Target: a band gap of 0.718 eV, give or take 0.100 eV. Candidates: 13 crystals that contain scandium. Method: PBEsol in GPAW, one crystal per run.

From earlier calculations, the formation energy of each candidate is already known:

\begin{tabular}{lrr}
\hline
candidate & structure & formation energy (eV/atom) \\
\hline
ScTaPb2Se6 & Fm-3m & -0.56 \\
ScCu2PS2 & I4/mmm & -0.54 \\
CaLuScTe2Se2 & P2/m & -1.58 \\
KNa2ScF6 & Fm-3m & -3.08 \\
ScPbBiTe4 & I-4m2 & -0.46 \\
Sc2Nb2AlGa3Sb4 & Cm & -0.35 \\
LiLu4ScS8 & F-43m & -1.94 \\
Sc3TaO7 & C222\_1 & -3.34 \\
ScNbGa4 & F222 & -0.28 \\
ScAlN2 & Pmmn & -1.63 \\
ScAl2In3N6 & P3m1 & -0.68 \\
KScTi2O6 & Pmm2 & -3.02 \\
YScAlInN4 & P2/m & -1.17 \\
\hline
\end{tabular}

In earlier results for crystals that contain scandium, formation energy and band gap mostly move in opposite directions: a higher formation energy, a smaller band gap. That tells us where to look.

The first crystal calculated is LiLu4ScS8. Result: 1.858 eV. Too high, so we go to a higher formation energy: CaLuScTe2Se2 (-1.58 eV/atom), which gives 0.454 eV. Join the last two results with a straight line and the target falls at a formation energy near -1.65 eV/atom. We take ScAlN2, with -1.63 eV/atom, and get 0.807 eV. That settles it. This crystal is the one looked for.